## Tuning the volume per atom of PbS (rock salt) by adjusting the share of Pb replaced by Sr

At what share of Pb replaced by Sr does the volume per atom of PbS (rock salt) reach 27.61 Å³, to within 0.05 Å³? Calculations with r2SCAN in VASP 6.6.1 answer the question. Any answer has to come from a short list, since runs are available at 0, 25, 50, 75 and 100 % and nowhere in between.

A first calculation at 25 % comes out at 26.86 Å³. The result lies below the target. To learn which way to move, we need a second point, so the next run is at 75 %. It comes out at 27.36 Å³. A straight line through the last two runs reaches the target at about 100 %. The nearest available setting is 100 %, which gives 27.64 Å³. Close enough to the target of 27.61 Å³, that result ends the search.